We look for the pressure at which VMoN2 (P4/mmm) has a mean nearest-neighbour distance of 2.087 Å. A deviation of up to 0.002 Å is accepted. Each run is a PBEsol calculation with GPAW. Only the settings 0, 5, 10, 15 and 20 GPa are available for runs.

We start at 0 GPa. The result is 2.100 Å. The search stands at a value that is too high. It is known that pressure usually brings the atoms closer together. Following that, the next setting is 10 GPa. It gives 2.081 Å.

A straight line through the last two points hits the target near 6.8 GPa. Running at 5 GPa, the closest setting, gives 2.090 Å. The search ends without a match. The target, 2.087 Å, falls between the results for the neighbouring settings 5 GPa and 10 GPa. Both miss it by more than the tolerance. 5 GPa comes closest, at 2.090 Å. Interpolating linearly gives about 6.7 GPa.

The runs above are summed up in the next table. Rows follow the order of the runs.

| pressure (GPa) | mean nearest-neighbour distance (Å) |
|---|---|
| 0 | 2.100 |
| 10 | 2.081 |
| 5 | 2.090 |